For CoPd (P3m1), which strain along [0001] under uniaxial stress gives a uniaxial stress of -3.28 GPa, to within 0.60 GPa? Calculations with PET-OMat-S, run in UPET, will tell us. Calculations can only be run at the following settings: -2.4, -1.2, +1.2 and +2.4 %.

A first run at +1.2 % yields 2.79 GPa.

Our value is too high. It is known that more stretching needs more tensile stress, so the search continues with -2.4 %. This gives -5.96 GPa.

From a straight line through the two most recent points, the target lies near -1.3 %. At -1.2 %, the nearest available setting, the result is -2.91 GPa.

This result is close enough to the target, so no further runs are needed.